A target effective hole mass among crystals that contain antimony

The aim of this search is to find which of 11 crystals that contain antimony has an effective hole mass of 0.48 mₑ, within 0.04 mₑ. The effective hole mass is calculated with r2SCAN in VASP 6.6.1 for one candidate at a time. The band gap of each candidate, known from earlier calculations, is listed in the table below.

| candidate | structure | band gap (eV) |
|---|---|---|
| Cs3SbAsI9 | P3m1 | 1.6 |
| AlGaSbAs | I2_12_12_1 | 1.0 |
| Al4GaSb5 | Imm2 | 1.3 |
| Al12SbAs2P9 | Cm | 1.3 |
| Al3SbAsP | C222_1 | 1.4 |
| Al2In3Sb5 | C2 | 0.8 |
| SnPbSb2Cl2O4 | Amm2 | 2.2 |
| Ti4CoIr3Sb4 | P-43m | 1.1 |
| Al2InSbP2 | Imm2 | 0.6 |
| Ti2Sb2O7 | Fd-3m | 2.2 |
| LaPtSb | half-Heusler | 0.3 |

The choice was guided by a trend seen in earlier results for crystals that contain antimony, namely that a larger band gap mostly comes with a larger effective hole mass.

The first calculation is made for Al4GaSb5 and gives 0.17 mₑ. Since the result lies below the target, the next candidate should have a larger band gap. This is Cs3SbAsI9, with 1.6 eV, and its calculation gives 1.13 mₑ. A straight line through the last two results puts the target at a band gap of about 1.4 eV. Of the remaining candidates, Al3SbAsP comes nearest, with 1.4 eV, and it gives 0.27 mₑ. At this point the search comes to an end without a match. Taken together, the results so far and the rule that guided the search place the wanted crystal at a band gap between 1.4 eV and 1.6 eV, yet none of the candidates not yet tried falls in that interval. The closest result was that of Al3SbAsP, at 0.27 mₑ.